### Required pressure for a given mean nearest-neighbour distance of Sr2CrFeSe6 (Fm-3m)

The question is at which pressure the mean nearest-neighbour distance of Sr2CrFeSe6 (Fm-3m) reaches 2.53 Å, within 0.01 Å. I answer it with PBEsol calculations in VASP. Runs are available only at 0, 2, 4 and 8 GPa.

A first calculation at 0 GPa yields 2.62 Å. Status: the value is too high. From physics, pressure usually brings the atoms closer together. I therefore ran 2 GPa next, which returned 2.59 Å. Closer, but still short of the target. Going further, to 4 GPa, gives 2.57 Å. A linear estimate from the last two points puts the target near 8.0 GPa. I ran the closest setting, 8 GPa, and got 2.53 Å. The result is within tolerance of the target, so no further runs are needed. Total: four runs.

Below is a summary of each run mentioned so far, kept in the order they were made.

```json
[
  {"pressure (GPa)": 0, "mean nearest-neighbour distance (Å)": 2.62},
  {"pressure (GPa)": 2, "mean nearest-neighbour distance (Å)": 2.59},
  {"pressure (GPa)": 4, "mean nearest-neighbour distance (Å)": 2.57},
  {"pressure (GPa)": 8, "mean nearest-neighbour distance (Å)": 2.53}
]
```